Finding a crystal with a set mean nearest-neighbour distance among crystals with the Heusler structure

Runs with AM05 in SIESTA are used to find a crystal with a mean nearest-neighbour distance of 2.7358 Å, within 0.0200 Å. There are 10 crystals with the Heusler structure to choose from, and they are calculated one at a time.

Each candidate appears below with its known mean atomic mass.

```
candidate  mean atomic mass (u)
ZnCu2Ge                      66
Ti2AlMo                      55
Al2NiAg                      55
LiAg2Ge                      74
MnNi2Sn                      73
YCdAu2                      149
CsK2Sb                       83
YTlAu2                      172
HfRu2Sn                     125
Ti2RuMo                      73
```

Among crystals with the Heusler structure, a higher mean atomic mass mostly goes with a larger mean nearest-neighbour distance. The search uses this to pick candidates. The first run is for MnNi2Sn. It gives 2.5899 Å. The target is higher than this. A higher mean atomic mass is needed. CsK2Sb, with 83 u, yields 3.7393 Å. A linear estimate gives about 74 u for the mean atomic mass. Among the remaining crystals, LiAg2Ge at 74 u is nearest. It gives 2.7357 Å. The tolerance is met. The search ends after three runs.